This entry searches for the pressure at which the lattice parameter c of Si4Ge4SnC (R3m) is 47.7590 Å, allowing 0.0300 Å. PBEsol calculations in VASP supply the values. Runs are possible only at the following settings: 0, 1, 2 and 4 GPa.

I start at 1 GPa, which gives 47.6337 Å. The value so far is too low. Since pressure usually shortens the lattice parameters, the next run moves to 0 GPa, which gives 47.7800 Å.

The target of 47.7590 Å is now met within the tolerance, so the search ends after two runs. To reach exactly 47.7590 Å, the interpolation between runs suggests about 0.14 GPa.